The question is which of 15 crystals that contain tin reaches a minimum direct gap of 2.6 eV, with a tolerance of 0.2 eV. PBE calculations in VASP test one candidate at a time. Geometries come from a prior relaxation with LDA.

Known for all candidates is the mean atomic mass, listed here:

<table>
<tr><th>candidate</th><th>structure</th><th>mean atomic mass (u)</th></tr>
<tr><td>SiSnPbO6</td><td>P2</td><td>50</td></tr>
<tr><td>SnC</td><td>P6_3mc</td><td>65</td></tr>
<tr><td>BaSrZrSnO6</td><td>F-43m</td><td>53</td></tr>
<tr><td>SnSiO4</td><td>Cmmm</td><td>35</td></tr>
<tr><td>GeSnTe2</td><td>R3m</td><td>112</td></tr>
<tr><td>Sr2HfSnO6</td><td>I4/m</td><td>57</td></tr>
<tr><td>MgSnSeS</td><td>R3m</td><td>64</td></tr>
<tr><td>SiSnCO6</td><td>P2</td><td>28</td></tr>
<tr><td>SrTiSnPbO6</td><td>Pmm2</td><td>56</td></tr>
<tr><td>SiGe2SnO8</td><td>C2/m</td><td>35</td></tr>
<tr><td>SnO2</td><td>rutile</td><td>50</td></tr>
<tr><td>Ge2SnTe2Se</td><td>P3m1</td><td>100</td></tr>
<tr><td>SiGeSn2O8</td><td>I-4</td><td>39</td></tr>
<tr><td>TaSn2BiO6</td><td>I4/m</td><td>72</td></tr>
<tr><td>TiSnPb2O6</td><td>Pmm2</td><td>68</td></tr>
</table>

The choice rests on earlier results for crystals that contain tin, in which a higher mean atomic mass mostly comes with a smaller minimum direct gap.

First up is TaSn2BiO6, with a result of 1.7 eV.

That is too low, so a crystal with a lower mean atomic mass comes next: Sr2HfSnO6, with 57 u. It gives 4.6 eV.

A linear estimate puts the target near a mean atomic mass of 67 u, so TiSnPb2O6, the nearest remaining at 68 u, comes next. The result is 2.5 eV.

Its result matches the target of 2.6 eV within the tolerance, and the search stops after three runs.